Finding the shear strain between [110] and [001] that gives Sr2GaAgO4 (P4/mmm) a target band gap

To find the shear strain between [110] and [001] that brings the band gap of Sr2GaAgO4 (P4/mmm) to 2.816 eV (within 0.004 eV), I ran a series of HSE06@PBE calculations with GPAW 26.7.0. Before these calculations, the structures had been relaxed with a different method, PBE. The settings available are 0, +1.5, +3 and +4.5 %. No other values can be run.

A first calculation at 0 % comes out at 2.800 eV. The first run already used the setting at the end of the range, and the value came out too low. That leaves only the settings on one side to try, so the next run was +1.5 %. It gave 2.814 eV. That meets the target within the tolerance, and the search ends here.